To find which of 8 crystals of space group Cc came to a band gap of 4.00 eV, within 0.08 eV, candidates were calculated singly in CP2K 2026.2 with PBE. The calculations used structures previously relaxed with LDA. The following table gives the known mean atomic mass of each candidate.

| candidate | mean atomic mass (u) |
|---|---|
| HfWO5 | 63.2 |
| Li2TeO3 | 31.6 |
| Cu2SnS3 | 57.0 |
| SiGeN2O | 28.9 |
| HfSiN2O | 50.1 |
| MgZn2S3 | 41.9 |
| ZrWO5 | 50.7 |
| Li2SeO3 | 23.5 |

Earlier results for crystals of space group Cc showed that those with a higher mean atomic mass mostly had a smaller band gap, and this guided the choice of candidates.

1. The calculation for MgZn2S3, the starting candidate, gave 2.64 eV.
2. The result was too low, so a crystal with a lower mean atomic mass was taken next: SiGeN2O, whose mean atomic mass is 28.9 u. It gave 4.07 eV.

The crystal therefore met the requirement, and the search stopped here.